Sequential LDA calculations in GPAW 26.7.0 are used to identify, among 8 crystals with the rock-salt structure, a crystal with a density of 7.696 g/cm³ within 0.100 g/cm³.

The following table lists the known mean atomic mass of each candidate.

```
candidate  mean atomic mass (u)
LiF                          13
AgBr                         94
ZnSe                         72
CuS                          48
TiB                          29
VN                           32
PbTe                        167
CdTe                        120
```

Candidates are ordered using a trend found earlier for crystals with the rock-salt structure, in which a higher mean atomic mass mostly goes with a higher density.

Initial candidate: VN, with 6.514 g/cm³. The result is too low. Next is a crystal with a higher mean atomic mass: ZnSe, with 72 u. It gives 6.803 g/cm³. The value falls short of the target. AgBr, whose mean atomic mass is higher at 94 u, is calculated next. It gives 7.127 g/cm³. A straight line through the last two results places the target at a mean atomic mass of about 133 u. The closest remaining candidate is CdTe (120 u), which gives 7.706 g/cm³. As this result lies within tolerance of the target value, this crystal is the one sought.